Among 14 crystals that contain scandium, which one has a formation energy of −2.2019 eV/atom, within 0.1000 eV/atom? To answer this, we calculate the formation energy with LDA in Quantum ESPRESSO 7.5, one candidate after another. Each candidate's volume per atom is available from earlier calculations. These values appear in the table that follows.

| candidate | structure | volume per atom (Å³) |
|---|---|---|
| YScTa2O8 | P2 | 11.529 |
| ScNbPb2O6 | Pmm2 | 13.209 |
| La2ScFeO6 | P4/mmm | 11.651 |
| Sc4AlN5 | R-3m | 10.323 |
| ScCuSn | half-Heusler | 18.635 |
| La2ScV | Pmm2 | 24.289 |
| Y2Sc4AlInN8 | Fmmm | 11.520 |
| Sc2AlInN4 | Pmm2 | 10.609 |
| ScGaO3 | P6_3/mmc | 10.587 |
| ScInN2 | Pmmn | 11.527 |
| ScNiAs | half-Heusler | 15.448 |
| ScCu2 | I4/mmm | 13.911 |
| Sc2NiPd | Heusler | 15.807 |
| La2ScTiO6 | P4/mmm | 12.175 |

Earlier results suggest a rule that holds for crystals that contain scandium. Where the volume per atom is larger, the formation energy is mostly higher as well. We follow this rule in choosing candidates.

First, ScCuSn is calculated. Its formation energy is −0.6350 eV/atom.

The result lies above the target. We therefore turn to a crystal with a smaller volume per atom: ScCu2, at 13.911 Å³. Its value is −0.2728 eV/atom.

The rule of thumb fails for ScCu2. Its result lies further from the target. So the volume per atom is only a partial guide, and the search continues. To bring the value down, I go to a crystal with a smaller volume per atom: Sc4AlN5 (10.323 Å³). It gives −2.1470 eV/atom.

The search is complete after three runs. This is the crystal sought.